Target: band gap of Mg3TeSe2 (P3m1) equal to 1.762 eV, tolerance 0.008 eV. Variable: biaxial strain in the (0001) plane. Method: WC. Program: SIESTA 5.4.2. Runs are available only at the following settings: -1.5, -0.75, 0, +0.75 and +1.5 %.

Starting at 0 %, the result is 1.703 eV.

Result too low. To establish the direction, the next run is at −1.5 %: 1.613 eV.

A straight line through the last two runs reaches the target at about +0.98 %. The nearest available setting is +0.75 %, which gives 1.741 eV.

Direction correct, step insufficient. Next run at +1.5 %: 1.767 eV.

This is within the tolerance, and the search ends.